SiGe (P3m1): steering its density with the strain along [11-20] under uniaxial stress

At which strain along [11-20] under uniaxial stress does the density of SiGe (P3m1) reach 3.89 g/cm³, to within 0.01 g/cm³? Calculations with SCAN in VASP 6.6.1 answer the question. The available runs cover 0, +1.2, +2.4 and +3.6 % and nothing in between.

A first run at +3.6 % returns 3.84 g/cm³. It is known that stretching a crystal usually lowers its density. With the current value too low, the search moves to +1.2 % and obtains 3.89 g/cm³. This result falls inside the tolerance, and the search stops here.